Calculations with HSE06 in the unnamed plane-wave code are made for one candidate at a time, to find which of 12 crystals that contain vanadium has a formation energy of -1.054 eV/atom within 0.100 eV/atom. The table below gives the mean atomic mass, which is known beforehand for each candidate.

```json
[
  {"candidate": "Lu2VBiO8 (I-4)", "mean atomic mass (u)": 61},
  {"candidate": "V2CrFe (Heusler)", "mean atomic mass (u)": 52},
  {"candidate": "VB (Cmcm)", "mean atomic mass (u)": 31},
  {"candidate": "TiVSi2Ge2 (F222)", "mean atomic mass (u)": 50},
  {"candidate": "Mg4VO5 (I4/m)", "mean atomic mass (u)": 23},
  {"candidate": "VRh (CsCl type)", "mean atomic mass (u)": 77},
  {"candidate": "Mg2VO3 (Immm)", "mean atomic mass (u)": 25},
  {"candidate": "V2AlN (P6_3/mmc)", "mean atomic mass (u)": 36},
  {"candidate": "MgV2O6 (C2/m)", "mean atomic mass (u)": 25},
  {"candidate": "VMo2 (I4/mmm)", "mean atomic mass (u)": 81},
  {"candidate": "V2FeW (Heusler)", "mean atomic mass (u)": 85},
  {"candidate": "Ti2V2SiGe (P4mm)", "mean atomic mass (u)": 50}
]
```

Earlier results for crystals that contain vanadium indicate that a higher mean atomic mass mostly comes with a higher formation energy, and the candidates are chosen with this in mind. A formation energy of -2.538 eV/atom is obtained for the first candidate, MgV2O6. This is too low, so a crystal with a higher mean atomic mass is taken next: V2CrFe, with 52 u. It gives 0.283 eV/atom. Linear estimation from the last two results gives a mean atomic mass of about 39 u. The nearest remaining candidate, V2AlN (36 u), is calculated and gives -0.857 eV/atom. From a linear estimate through the last two results, the target corresponds to a mean atomic mass of about 33 u. The closest remaining candidate is VB, with 31 u, which yields -1.003 eV/atom. With this result, the search is concluded. This crystal meets the target.